This memo describes a search for the strain along [111] under uniaxial stress at which Si (diamond) has a mean nearest-neighbour distance of 2.3530 Å, with a tolerance of 0.0005 Å. The calculations use Stillinger-Weber in LAMMPS. Only the following settings can be evaluated: -1, 0, +1 and +2 %.

The starting point is 0 %. The result there is 2.3517 Å. At this stage the result is too low. It is known that stretching a crystal usually moves its atoms apart. The search therefore moves to +2 %, where the value is 2.3545 Å. Drawing a straight line through the two most recent results gives an estimate of about +0.9 %. At +1 %, the nearest setting available, the value is 2.3529 Å. This meets the tolerance, and the search is complete after three runs.